Finding the pressure that gives Ti3NiSi4 (Pm) a target lattice parameter c

At which pressure does the lattice parameter c of Ti3NiSi4 (Pm) come to 5.80 Å, within 0.01 Å? This was determined from PBEsol calculations in VASP. It should be kept in mind that calculations are possible at 0, 2.5, 5 and 7.5 GPa and at no other settings.

A first calculation was made at 0 GPa, giving 5.91 Å.

The value so far is too high. Since pressure usually shortens the lattice parameters, the next run uses 2.5 GPa, which gives 5.80 Å.

With this, the tolerance is satisfied and the search was stopped.